The minimum direct gap of crystals that contain aluminium: a search for a given value

The question was which of 11 crystals that contain aluminium had a minimum direct gap of 0.886 eV, within 0.080 eV. The minimum direct gap was calculated for one candidate at a time with PBEsol in VASP 6.6.1. For each candidate, the mean nearest-neighbour distance from earlier calculations is collected in the table below.

| candidate | mean nearest-neighbour distance (Å) |
|---|---|
| InAlN2 (P4/mmm) | 2.205 |
| AlCuS2 (Pmn2_1) | 2.222 |
| Al3CuAs2Se2 (P-4m2) | 2.424 |
| Al2CuAgSe4 (I-4) | 2.429 |
| AlGa2N3 (I-4m2) | 1.921 |
| Al2Ga5InAs8 (Cm) | 2.461 |
| LaAl2BiO6 (R32) | 2.007 |
| AlGaIn3P5 (R3m) | 2.430 |
| Al4AsP3 (Amm2) | 2.379 |
| Al3Ga3As4P2 (P3m1) | 2.406 |
| YSc2Al2N5 (Immm) | 2.133 |

For crystals that contain aluminium, a larger mean nearest-neighbour distance had mostly coincided with a smaller minimum direct gap in earlier results, so candidates were selected with this in mind.

Starting with Al2Ga5InAs8, the minimum direct gap was found to be 0.345 eV.

Since the result was too low, the next candidate was chosen with a smaller mean nearest-neighbour distance. This was Al4AsP3 (2.379 Å), which gave 1.307 eV.

As the result lay above the target, AlGaIn3P5 was taken next for its larger mean nearest-neighbour distance of 2.430 Å, and it gave 0.780 eV.

A straight line through the last two results placed the target at a mean nearest-neighbour distance of about 2.420 Å. Of the remaining candidates, Al3CuAs2Se2 came nearest, with 2.424 Å, and gave 0.927 eV.

This crystal therefore matched the target of 0.886 eV, and the search was complete after four runs.